Finding the pressure at which MnCoNi6 (R-3m) attains a chosen density

This section concerns the pressure needed for the density of MnCoNi6 (R-3m) to reach 9.6 g/cm³, within a tolerance of 0.1 g/cm³. I ran PBEsol calculations in VASP at successive settings. Calculations can be carried out only at the following settings: 0, 4, 8 and 16 GPa.

I began at 0 GPa and obtained 9.0 g/cm³. Given that pressure raises the density, and that the value so far was too low, the appropriate next setting was 8 GPa. At this setting I found 9.4 g/cm³. The value moved toward the target without reaching it. I therefore continued to 16 GPa and obtained 9.7 g/cm³. The result agrees with the target within the tolerance, and the search was complete after three runs. Interpolating between the runs, exactly 9.6 g/cm³ would be reached at about 13.33 GPa.